Exercise: which of 9 crystals of three elements has a band gap of 2.292 eV, within 0.100 eV? The band gap is calculated one candidate at a time with r2SCAN+D4 in VASP. All structures had been relaxed with PBEsol before these calculations were made.

Known values of the mean atomic mass for the candidates are as follows.

```
candidate,mean atomic mass (u)
GaInS3 (R32),56.1
Na2SiO3 (Cmc2_1),20.3
ZnBeTe2 (P-4m2),82.4
MgCd3O4 (Pm-3m),53.2
GaAlN2 (R3m),31.2
Sr2BrN (R-3m),67.3
AlGa4Sb5 (R3m),91.5
Mg3CdO4 (Pm-3m),31.2
AlB2N3 (Imm2),15.1
```

Among crystals of three elements, a higher mean atomic mass mostly goes with a smaller band gap, according to earlier results. The search uses this rule.

1. Start with AlB2N3. The result is 3.583 eV.
2. This result is too high. A crystal with a higher mean atomic mass is tried next. That is GaAlN2, with a mean atomic mass of 31.2 u. It gives 3.186 eV.
3. The line through the two most recent results reaches the target near a mean atomic mass of 67.5 u. We take Sr2BrN (67.3 u) and obtain 2.222 eV.

The result meets the target of 2.292 eV, so this is the crystal that was looked for.